Candidates: 11 crystals that contain arsenic. The minimum direct gap of each is calculated in turn with HSE06 in VASP until one reaches 1.53 eV within 0.08 eV. The crystal structures were relaxed beforehand with a different method, r2SCAN. The table below gives the mean atomic mass of every candidate, which is known beforehand.

\begin{tabular}{lrr}
\hline
candidate & structure & mean atomic mass (u) \\
\hline
Cd2As2O7 & C2/m & 44.2 \\
In2CuAsSe2 & I-4m2 & 87.7 \\
Al2In4B2Sb3As5 & Amm2 & 79.7 \\
NaLi2As & Heusler & 27.9 \\
In6As5P & Pm & 91.2 \\
Ga2AsP & P-4m2 & 61.3 \\
Al8Sb3As3P2 & P3m1 & 54.2 \\
Ga3AlAs4 & P3m1 & 67.0 \\
Sr3BiAs & Pm-3m & 109.4 \\
CaCuAs & P6\_3/mmc & 59.5 \\
Sc2In2As3F3 & C2 & 60.1 \\
\hline
\end{tabular}

For crystals that contain arsenic, earlier results show that those with a higher mean atomic mass mostly have a smaller minimum direct gap. The next candidate is chosen on this basis. The first candidate is In6As5P, with a minimum direct gap of 0.53 eV. Since the value falls short of the target, Ga3AlAs4 is chosen next for its lower mean atomic mass of 67.0 u. Result: 1.48 eV. This crystal is the one sought. The search is complete.